The search covers 10 films that contain fluorine. Its aim is an ionisation energy of 5.858 eV, within 0.200 eV. Each step is one calculation with PBE in the unnamed plane-wave code.

The table below lists one value per candidate. That value is the band gap, taken from earlier calculations.

```
candidate        crystal structure                     film  band gap (eV)
SnF2(001)                 P4_12_12                   15.0 Å          3.058
Cs2YAgF6(110)                Fm-3m                   13.3 Å          2.760
CsKY2F8(11-20)                   –   8 Å, Cs at the surface          6.359
Cs2TlMoF6(110)               Fm-3m                   13.5 Å          0.968
LuYSe2F2(11-20)               R-3m                    6.1 Å          1.929
K2MgMnF6(110)                 C2/m                    9.3 Å          2.199
Cd3Cl2F4(111)                    –  10 Å, Cl at the surface          2.879
CdF2(111)                 fluorite                   15.8 Å          3.036
CaClF(11-20)              P6_3/mmc                    5.9 Å          4.831
NaFeF3(110)                   Cmcm                   12.1 Å          0.288
```

This search draws on earlier results for films that contain fluorine. In those, the ionisation energy was mostly higher when the band gap was larger. The next candidate is chosen accordingly.

The first candidate is LuYSe2F2(11-20). Its ionisation energy comes out as 4.849 eV. The target is higher. Hence Cs2YAgF6(110) is tried, whose band gap is larger at 2.760 eV. Its value is 5.922 eV. With this result the search is complete after two runs. This crystal is the answer.